# Locating the strain along [010] under uniaxial stress that yields a desired minimum direct gap for TiO2 (Pnma)

We determine the strain along [010] under uniaxial stress at which TiO2 (Pnma) attains a minimum direct gap of 4.502 eV to within 0.010 eV, using DD-r2SCANH in the unnamed code. All structures had been relaxed with HSE06 prior to these calculations. The accessible settings are restricted to -1.5, 0, +1.5 and +3 %.

At 0 %, the initial calculation yields 4.636 eV.

The value is too high. To learn which way to move, a second run at +3 % is made, giving 4.502 eV. No further adjustment is required, as this result meets the tolerance.